We want the density of Cs2AgBiBr6 (Fm-3m) to be 5.34 g/cm³, give or take 0.03 g/cm³. The setting we change is the pressure. Each run is a PET-MAD-S 1.6 calculation in UPET. Keep the available settings in mind. They are 0, 1.5, 3 and 4.5 GPa, and nothing in between.

Our first setting is 0 GPa. It gives 4.84 g/cm³.
The last value was too low. Since pressure raises the density, the right move is toward 1.5 GPa. The result there is 5.12 g/cm³.
A straight line through the last two points meets the target at roughly 2.7 GPa. So we try 3 GPa next. The result is 5.34 g/cm³.
This is close enough to the target of 5.34 g/cm³, and we stop after three runs.

Below is a list of every run just described, kept in the order they were carried out.

```
pressure (GPa)  density (g/cm³)
0                          4.84
1.5                        5.12
3                          5.34
```